## Locating a given volume per atom among crystals of two elements

The aim was to find which of 9 crystals of two elements had a volume per atom of 16.3 Å³, within 0.7 Å³. The volume per atom was calculated with PBE in the unnamed code for one candidate at a time.

The candidates are listed below together with their mean atomic mass, which was known in advance.

| candidate | structure | mean atomic mass (u) |
|---|---|---|
| Ta2H3 | P4/mbm | 72.98 |
| Hf2H3 | Pm-3m | 72.00 |
| WBi2 | CdI2 type | 200.60 |
| LiPb2 | P6/mmm | 140.45 |
| Cd4Se | P-4m2 | 105.72 |
| Sn4H | P-43m | 95.17 |
| SiC | I-43d | 20.05 |
| Hf7S | Pm-3 | 160.19 |
| Ti3S2 | R32 | 41.54 |

Among crystals of two elements, a higher mean atomic mass had been found mostly to go with a larger volume per atom in earlier results. The search made use of this trend.

For Hf7S, the first candidate, the calculated volume per atom was 21.3 Å³. As the value exceeded the target, the next candidate was LiPb2, whose mean atomic mass was lower at 140.45 u. The result was 30.2 Å³. Contrary to the rule of thumb, the calculation for LiPb2 led away from the target. The mean atomic mass was therefore not a complete guide. To lower the result, a candidate with a lower mean atomic mass was selected, namely SiC (20.05 u). It gave 10.3 Å³. A linear estimate based on the last two results gave a mean atomic mass of about 56.35 u. The candidate Ti3S2, with 41.54 u, was closest and resulted in 16.6 Å³. This result identified the crystal that had been sought, after four runs.